The task: find the biaxial strain in the (001) plane that gives Ni5Ir3Si6Ge2 (Pm) a strain normal to the plane of 1.0 %, within 0.2 %. We calculate with PBE in VASP. The runs exist for -2, -1, +1 and +2 %, and for no other settings.

We begin with +1 %. This gives -1.1 %.

Here a crystal that is stretched in a plane usually gets thinner across it. Our result is too low, so -2 % is the sensible next step. It yields 2.2 %.

The last two runs give a linear estimate of about -0.9 %. We choose -1 %, the closest setting, and find 1.1 %.

We are within the tolerance now, and the search stops after three runs.